Search among crystals that contain nickel for a target density of states near the Fermi level

The target was a density of states near the Fermi level of 0.519 states/eV per atom, within 0.040 states/eV per atom, among 11 crystals that contain nickel. Calculations used r2SCAN in Quantum ESPRESSO, one candidate at a time. The calculations used structures relaxed beforehand with PBEsol.

The table below gives the known mean atomic mass of every candidate.

| candidate | mean atomic mass (u) |
|---|---|
| Co3NiSi4 (R3) | 43 |
| Ni2Pt (P-3m1) | 104 |
| AlNi (Pnma) | 43 |
| NiPtIr2 (P3m1) | 160 |
| Fe6NiPt (P4/mmm) | 74 |
| Ni3Mo (Pmmn) | 68 |
| NiSi (zinc blende) | 43 |
| NiS (NiAs type) | 45 |
| FeNiBP (Pm) | 39 |
| FeCoNiPd (Pmmm) | 70 |
| ZrNi2PtSi4 (Pm) | 65 |

For crystals that contain nickel, earlier results indicated that the density of states near the Fermi level was mostly higher when the mean atomic mass was higher. Candidates were picked on that basis. The first calculation, for Ni2Pt, returned 1.290 states/eV per atom. Too high. A lower mean atomic mass was sought, and FeNiBP, at 39 u, gave 0.511 states/eV per atom. This crystal met the target, so the search stopped here.